This study seeks the shear strain between [110] and [001] that brings the minimum direct gap of Si9Pb (I-4) to 1.29 eV, within 0.01 eV, by means of r2SCAN calculations with GPAW 26.7.0. The set of settings at which runs were possible comprises 0, +1.8, +3.6 and +5.4 % and no others.

At 0 %, the first result is 1.31 eV. A result that is too high at the outermost setting leaves only one direction open. The subsequent run therefore used +1.8 %, for which the value was 1.29 eV. This value lies within the tolerance, and the search therefore ends after two runs.